I wanted to know at which pressure the lattice parameter a of CuSiSb2 (P4/mmm) reaches 3.328 Å, within 0.004 Å. I answered this with calculations using PW91+SOC in VASP. Calculations are possible at 0, 2, 4 and 6 GPa only, and at no other setting.

A first calculation at 6 GPa gives 3.253 Å. So far the value is too low. Since pressure usually shortens the lattice parameters, I moved to 4 GPa, which gives 3.276 Å. Drawing a straight line through the last two points puts the target at about -0.5 GPa. At 0 GPa, the closest available setting, the result is 3.327 Å. That result lies close enough to the target of 3.328 Å, and the search stops after three runs.